# Tuning the density of Sc2AlInN4 (I-4m2) by biaxial strain in the (100) plane

The aim is to find the biaxial strain in the (100) plane at which the density of Sc2AlInN4 (I-4m2) reaches 5.519 g/cm³, within 0.008 g/cm³. This is determined by calculations with PBEsol in Quantum ESPRESSO. Results may be obtained at -0.8, 0, +0.8 and +1.6 %, but not at intermediate or other settings.

The first run, at 0 %, gives 5.470 g/cm³. At this stage the result was too low. It is known that stretching a crystal usually lowers its density. Accordingly, the search moved to −0.8 %, where the calculated value was 5.522 g/cm³. This satisfies the tolerance. In total the search comprised two runs. By interpolation between the calculated points, the setting for exactly 5.519 g/cm³ is about −0.754 %.